Which of 12 crystals of space group P3m1 has a maximum zone-centre phonon frequency without LO shift of 225 cm⁻¹, within 20 cm⁻¹, was determined by calculating the maximum zone-centre phonon frequency without LO shift of the candidates one by one with PET-OMat-S+D3(BJ) in UPET.

Values of the mean atomic mass, available for all candidates beforehand, are collected below.

| candidate | mean atomic mass (u) |
|---|---|
| Al4TeSe2S | 53.2 |
| LuCuBiI | 143.6 |
| GaInBP3 | 48.0 |
| In4Te2SeS | 103.2 |
| CdHgSeS | 106.0 |
| Al3SbAs2 | 58.8 |
| GaIn3Se2S2 | 79.5 |
| GaIn2As3 | 87.4 |
| GeSnSeS3 | 61.1 |
| Mg3HgSeS3 | 56.1 |
| Mo2TeS3 | 69.3 |
| AlB2SbP2 | 38.7 |

The choice of the next candidate was based on earlier results for crystals of space group P3m1, according to which a higher mean atomic mass is mostly accompanied by a lower maximum zone-centre phonon frequency without LO shift.

The calculation for Al4TeSe2S, chosen as the first candidate, yielded 453 cm⁻¹. A crystal with a higher mean atomic mass was required, since the result was too high. For GaIn3Se2S2, with 79.5 u, the calculation yielded 281 cm⁻¹. Fitting a straight line to the last two results pointed to a mean atomic mass of about 88.1 u. Next was GaIn2As3, with 87.4 u, the nearest available. Result: 244 cm⁻¹. This crystal matches the target of 225 cm⁻¹ within the tolerance and was accordingly taken as the result of the search.